Which of 14 crystals of 5 elements has a band gap of 2.8 eV, within 0.1 eV? We calculate the band gap one candidate at a time with LDA in GPAW 26.7.0. We relax the crystal structures with PBEsol before these calculations. The table lists the mean atomic mass of each candidate, which is already known.

```
candidate      structure  mean atomic mass (u)
MgZnSiSnO6            R3                 33.25
Ca2Si2AsP2Br3         Cm                 51.29
TaW2MoSi6Ge2        I4mm                 79.86
BaSrHfTiO6      P4_2/mmc                 54.73
Mg6Zn4CdHgO12         P1                 38.01
Ti2TaNiPd2Ge3       Amm2                 85.12
SrLi2TaNbO7         I4mm                 40.61
Mg2Zn2SiGeO8          Cm                 29.15
Al4In6SbAs8P          P1                 77.45
Zn4Si2GeSnO12         R3                 35.05
ZnBeGaCuS4           I-4                 41.99
Sc2AlGa3P5N         P31m                 41.24
AlGa6InAs2P6          P1                 55.99
Mg2Cd2HgSe4S          Pm                 82.20
```

Earlier results for crystals of 5 elements show that those with a higher mean atomic mass mostly have a smaller band gap. We use this to guide the choice.

Our first calculation, for Ti2TaNiPd2Ge3, yields 0.0 eV. The result is too low. Next comes MgZnSiSnO6, whose mean atomic mass is lower at 33.25 u, and it yields 2.8 eV. This crystal matches the target of 2.8 eV, and the search ends.